Which of 11 films that contain vanadium has a maximum atomic spin moment of 1.037 μB, within 0.030 μB? We calculated the maximum atomic spin moment with r2SCAN in the unnamed plane-wave code, one candidate at a time. Structural relaxation had been carried out beforehand using PBE. For each candidate, the density of states near the Fermi level is already available from earlier calculations and is given in the table below.

```
candidate          crystal structure                    film  DOS within 0.2 eV of the Fermi level (states/eV per atom)
VW2MoSi8(100)                      –   9 Å, V at the surface                                                       0.35
VO2(001)                        C2/m                  12.3 Å                                                       0.34
Hf3V3Se4O8(110)                    –  7 Å, Se at the surface                                                       0.34
LiLaVO4(100)                  P4/nmm                   7.6 Å                                                       0.18
ZrTi3VN5(110)                   I4mm                   6.5 Å                                                       0.34
Sc4V3In2N9(10-10)                  –  8 Å, In at the surface                                                       0.19
TiVO4(100)                    Pmn2_1                   8.7 Å                                                       0.16
Ta5V2N7(11-20)                     –  10 Å, V at the surface                                                       0.17
Zr2VCoH6(010)                   Amm2                   3.6 Å                                                       0.36
VNi2Pd2Si2Ge(010)                  –  12 Å, V at the surface                                                       0.47
Ta3V2N5(11-20)                     –   7 Å, V at the surface                                                       0.17
```

Earlier results establish a tendency within films that contain vanadium: those with a higher density of states near the Fermi level mostly have a larger maximum atomic spin moment. The candidates were chosen with this in mind.

The calculation for Zr2VCoH6(010), taken first, gives 1.193 μB. With the value above the target, the search moved to VO2(001), a crystal with a lower density of states near the Fermi level (0.34 states/eV per atom), which gives 1.045 μB. With the tolerance met, this crystal is identified as the one sought.